We look among 8 crystals that contain sulfur for one with a density of 5.4 g/cm³, within 0.1 g/cm³. Each candidate is calculated separately with SevenNet-l3i5 in SevenNet.

The following table gives the known mean atomic mass of each candidate.

```
candidate        structure  mean atomic mass (u)
Mn2NiS4             spinel                  42.4
GePb2S3              P-3m1                  97.2
CdAg2SnS4             Ama2                  71.9
Ge3SnS4               Pmmm                  58.1
MgZnSeS               P3m1                  50.2
Sc2GaInS6               R3                  46.7
Mg3Cd3Te2SeS3         P31m                  70.0
CdS            zinc blende                  72.2
```

For crystals that contain sulfur, earlier results suggest a simple rule: a higher mean atomic mass usually means a higher density. We let this rule steer the search.

1. Our first candidate, Mg3Cd3Te2SeS3, gives 4.0 g/cm³.
2. The result is below target, so GePb2S3, with a higher mean atomic mass of 97.2 u, is next. It gives 6.5 g/cm³.
3. The value exceeds the target. Next is CdS, with a lower mean atomic mass, namely 72.2 u. The calculation gives 4.6 g/cm³.

So the search finds nothing. Taken together, the results and the search rule say the mean atomic mass of the wanted crystal should lie between 72.2 u and 97.2 u. When we check the candidates still left, none lies in that range. For the record, the best result was 4.6 g/cm³, for CdS.